Finding the biaxial strain in the (001) plane that sets the maximum atomic spin moment of MnFe3Ni12 (P4/mmm)

At which biaxial strain in the (001) plane does the maximum atomic spin moment of MnFe3Ni12 (P4/mmm) reach 3.100 μB, within 0.005 μB? Calculations with PBEsol in the unnamed plane-wave code answer this. We can run the calculation at -1.6, -0.8, 0, +0.8 and +1.6 % only.

First run: 0 %. Result: 3.128 μB.

The result is too high. To find which way to go, the next run is at -1.6 %. It gives 3.068 μB.

A straight line through the last two runs reaches the target at about -0.75 %. The nearest available setting is -0.8 %. It gives 3.098 μB.

This is within the tolerance of the target value. We stop here after three runs.